We look among 11 crystals of space group R-3m for one with an effective electron mass of 0.135 mₑ, within 0.020 mₑ. The effective electron mass is calculated with WC in FLEUR, one candidate after another. The atomic positions and cell shapes had already been relaxed with PBEsol before the present calculations. Earlier calculations provide the band gap of every candidate. These values are collected in the following table.

```
candidate   band gap (eV)
Sc2AlInN4             1.3
YGaN2                 1.5
SiGe5N8               2.1
CdPb3Te4              0.3
Na4LiF5               6.4
Li9PN2                1.0
ScInN2                1.8
BaPb3Se2S2            0.7
RbInSe2               1.0
Na3Li2F5              6.9
RbLaSe2               2.2
```

Earlier results for crystals of space group R-3m show that those with a larger band gap mostly have a larger effective electron mass. We use this to guide the choice among the candidates.

The first candidate is Sc2AlInN4. Its effective electron mass is 0.522 mₑ.

Since the value is too high, we choose CdPb3Te4, which has a smaller band gap of 0.3 eV. The calculation yields 0.130 mₑ.

Since the result falls within the tolerance, the search ends with this crystal.